The question considered here is at which pressure the volume per atom of YCl3 (P6_3/m) reaches 23.4 Å³, to within 0.1 Å³. It is answered by calculations with r2SCAN in VASP 6.6.1. Calculations can be performed only at the following settings: 0, 1, 2 and 3 GPa.

Starting at 0 GPa, one obtains 24.1 Å³.

The value obtained so far is too high. Since pressure lowers the volume per atom, the next run is made at 1 GPa, which gives 23.4 Å³.

The result is thus close enough to the target, and the search is complete after two runs.